The aim is to find the biaxial strain in the (0001) plane at which the strain normal to the plane of GeSnSe2 (R-3m) equals 1.00 % to within 0.10 %. I use PBEsol calculations carried out with Quantum ESPRESSO. Only the settings -1, -0.5, +0.5 and +1 % could be computed, so the answer has to be chosen from among them.

A first calculation at +1 % results in −0.97 %.
At this point my result was too low. It is known that a crystal that is stretched in a plane usually gets thinner across it, so the next setting I chose was −0.5 %, and it yielded 0.47 %.
A straight line through the last two runs reaches the target at about −1.05 %. The nearest available setting is −1 %, which gives 0.96 %.
The result agrees with 1.00 % within the tolerance, which concluded the search. In total I made three runs.